**Determination of the share of Ni replaced by Co at which FeNi3Pt4 (P-4m2) attains a target maximum atomic spin moment**

The question addressed was at which share of Ni replaced by Co the maximum atomic spin moment of FeNi3Pt4 (P-4m2) attains 2.831 μB, within 0.006 μB. It was answered by LDA calculations performed with SIESTA 5.4.2. The crystal structures had been relaxed beforehand with PBE. Only the settings 0, 16.7, 66.7, 83.3 and 100 % can be used for the runs.

A first calculation was made at 66.7 %, yielding 2.843 μB. With the value above the target and only one run available, a second point was required. At 100 %, 2.777 μB was obtained.

Since the target is bracketed by the runs at 66.7 % and 100 %, 83.3 % was chosen as an intermediate setting. It yielded 2.811 μB. No setting reaches the target within the tolerance. The target of 2.831 μB lies between the results for the neighbouring settings 66.7 % and 83.3 %, but neither result is close enough. The closest is obtained with 66.7 %, at 2.843 μB. A straight line between the two results reaches the target at about 73 %.